The question addressed here is which thickness of a film with (10-10) faces gives AuSn (NiAs type) a mean nearest-neighbour distance of 2.7914 Å, to within 0.0010 Å. Runs are carried out with PET-MAD-S 1.6 in UPET. Runs may be carried out at 7.5, 11.3, 15 and 18.8 Å, and at no other settings.

At 18.8 Å, the starting point, the result is 2.8133 Å. The first run was made at one end of the range of settings, and its value came out too high. Only settings on one side of it therefore remain, so 11.3 Å was run next, giving 2.8082 Å. The last step went the right way but not far enough, so the next run is at 7.5 Å, further on. It gives 2.7916 Å. The result is within tolerance, which concludes the search.

The runs described above are listed in the table below in the order in which they were carried out.

| thickness (Å) | mean nearest-neighbour distance (Å) |
|---|---|
| 18.8 | 2.8133 |
| 11.3 | 2.8082 |
| 7.5 | 2.7916 |